**Going through crystals that contain magnesium for one with the wanted band gap**

Which of these 11 crystals that contain magnesium has a band gap of 2.44 eV, give or take 0.10 eV? We work through them one by one with vdW-DF2 runs in SIESTA. Structures come from an earlier relaxation with PBE.

The candidates with their known mean atomic mass:

<table>
<tr><th>candidate</th><th>structure</th><th>mean atomic mass (u)</th></tr>
<tr><td>MgZn3Si2Sn2N8</td><td>C2</td><td>39.1</td></tr>
<tr><td>Mg2CuAgAs2</td><td>P-4m2</td><td>61.6</td></tr>
<tr><td>Mg2SiSnN4</td><td>I-4</td><td>31.4</td></tr>
<tr><td>Mg3Te2Se</td><td>P6_3mc</td><td>67.8</td></tr>
<tr><td>Mg4Zn3O7</td><td>R3m</td><td>29.0</td></tr>
<tr><td>La2MgTiO6</td><td>P2_1/c</td><td>44.6</td></tr>
<tr><td>MgSiN2</td><td>Pna2_1</td><td>20.1</td></tr>
<tr><td>MgTi2O5</td><td>Cmcm</td><td>25.0</td></tr>
<tr><td>MgCd3O4</td><td>P-43m</td><td>53.2</td></tr>
<tr><td>MgHfZn4</td><td>Pmma</td><td>77.4</td></tr>
<tr><td>MgZn2</td><td>cubic Laves</td><td>51.7</td></tr>
</table>

The choice is guided by earlier results for crystals that contain magnesium, where a higher mean atomic mass mostly came with a smaller band gap.

Run 1 is MgCd3O4, and the band gap comes out as 0.55 eV.

Below target. Next is Mg4Zn3O7, with a lower mean atomic mass (29.0 u). Result: 2.47 eV.

This one fits 2.44 eV within the tolerance, so the search ends here after two runs.